This section describes a search among 9 films that contain selenium for one whose net spin moment per atom equals 0.363 μB, within 0.070 μB. Each candidate is calculated individually with PBEsol in VASP. Values of the mean nearest-neighbour distance from earlier calculations are available for each candidate and are shown in the table below.

```
candidate          crystal structure                     film  mean nearest-neighbour distance (Å)
Ce2SeO2(0001)                      –  12 Å, Se at the surface                               2.5045
V5Se2O8(100)                       –  11 Å, Se at the surface                               1.9160
Pr2SeO2(11-20)                 P-3m1                    3.9 Å                               2.3126
Cr3Te2Se(11-20)                P-6m2                    7.6 Å                               2.6364
RbGdSe2(11-20)                  R-3m                    6.3 Å                               2.9279
Mo3Si3Se2O10(100)                  –  10 Å, Se at the surface                               1.8738
MnSe(001)                          –   8 Å, Mn at the surface                               2.5998
CrAgTeSe(11-20)                  R3m                    4.3 Å                               2.4318
CrCuSe2(11-20)                   R3m                    3.7 Å                               2.3501
```

Among films that contain selenium, a larger mean nearest-neighbour distance has mostly been found together with a larger net spin moment per atom in earlier results, and the search is directed accordingly.

1. Starting with Pr2SeO2(11-20), the result obtained is 0.800 μB.
2. As the result is too high, a candidate with a smaller mean nearest-neighbour distance is taken next. For V5Se2O8(100) (1.9160 Å), the calculation gives 0.335 μB.

This crystal meets the criterion, and no further candidates need to be examined.